## Exercise: the pressure that gives HfC (rock salt) a chosen maximum zone-centre phonon frequency without LO shift

At what pressure is the maximum zone-centre phonon frequency without LO shift of HfC (rock salt) equal to 415.49 cm⁻¹, within 3.00 cm⁻¹? We answer with MACE-MPA-0 runs in MACE. The search is restricted to 0, 5, 10, 15 and 20 GPa, since no other settings can be run.

At 0 GPa, the first run gives 386.88 cm⁻¹. The first run, at an end of the range, falls short, so the remaining candidates all lie on one side of it. The next, 10 GPa, yields 421.41 cm⁻¹. The results at 0 GPa and 10 GPa bracket the target. The next run is at 5 GPa, in between, and gives 405.09 cm⁻¹. Neither 5 GPa nor 10 GPa is within the tolerance, although 415.49 cm⁻¹ lies between their results. Of the two, 10 GPa is closer, with 421.41 cm⁻¹. Straight-line interpolation puts the target at about 8.2 GPa.